The aim was to find which of 10 crystals of the Cu3Au type had a minimum optical phonon frequency of 156 cm⁻¹, within 2 cm⁻¹. The minimum optical phonon frequency was calculated with r2SCAN in the unnamed code for one candidate at a time. Values of the mean nearest-neighbour distance for each candidate were available from earlier calculations and are listed in the following table.

| candidate | mean nearest-neighbour distance (Å) |
|---|---|
| TiPt3 | 2.77 |
| Al3Rh | 2.72 |
| YIn3 | 3.26 |
| TiNi3 | 2.53 |
| TiPd3 | 2.75 |
| FePt3 | 2.75 |
| TiCu3 | 2.65 |
| YPt3 | 2.90 |
| GaCu3 | 2.58 |
| ThRh3 | 2.90 |

Earlier work on crystals of the Cu3Au type had shown a general tendency for a larger mean nearest-neighbour distance to accompany a lower minimum optical phonon frequency, and the search followed this tendency.

The first candidate was YIn3, whose minimum optical phonon frequency came out as 91 cm⁻¹. As the value fell short of the target, the next candidate was YPt3, whose mean nearest-neighbour distance was smaller at 2.90 Å. The result was 118 cm⁻¹. Being too low, the result led to the choice of TiCu3, a crystal with a smaller mean nearest-neighbour distance of 2.65 Å, which yielded 141 cm⁻¹. The value lay below the target, so the search moved to a smaller mean nearest-neighbour distance. For GaCu3, with 2.58 Å, the calculation gave 157 cm⁻¹. The crystal was therefore the one sought, and the search concluded.